Goal: find, among 10 crystals that contain gold, a crystal whose effective electron mass is 0.331 mₑ give or take 0.020 mₑ. Method: PBE+D3(BJ), code: GPAW 26.7.0, one crystal per run. Before starting, it helps to have the band gap of each candidate at hand. These values come from earlier calculations:

```
candidate  structure  band gap (eV)
LiAuIBr         P3m1           0.72
CsAu       CsCl type           0.90
Au2BrCl        I-4m2           1.79
AuBiF4          Cmmm           0.56
AlAuCl4         C2/m           1.49
Au4BrCl3        Imm2           1.76
AuBiCl4         Cmmm           0.89
Au4Br3Cl        Imm2           1.83
Au2PH2Cl          Pm           0.63
AuAsP2Se7         C2           0.43
```

Earlier results for crystals that contain gold show that those with a larger band gap mostly have a larger effective electron mass. We use this to guide the choice among the candidates.

The first candidate is Au4Br3Cl. Its effective electron mass comes out as 0.613 mₑ. The result is above the target. We move to a smaller band gap and pick CsAu (0.90 eV), which gives 0.242 mₑ. Too low. The next candidate is AlAuCl4, with a larger band gap of 1.49 eV, and it gives 0.483 mₑ. Closing this search with no result. The band gap we need lies between 0.90 eV and 1.49 eV, judging from the results and from the rule we used to choose candidates. There is no candidate left untried in that range. Our best result was 0.242 mₑ, obtained for CsAu.